Here the question is at which biaxial strain in the (001) plane the in-plane stress of MnIr (C2/m) comes to 3.16 GPa (within 0.70 GPa). Calculations with PBEsol in VASP 6.6.1 provide the answer. Runs are available at -1.5, -0.75, +0.75 and +1.5 % and at no other settings.

The first run, at +1.5 %, gives 6.43 GPa. The value so far is too high. Since more stretching needs more tensile stress, the next run moved to -0.75 %, which gave -3.66 GPa. The linear estimate based on the last two runs is about +0.77 %. Running at +0.75 %, the nearest setting on offer, gives 3.27 GPa. That result lies within the tolerance, and no further runs were needed. The search took three runs in total.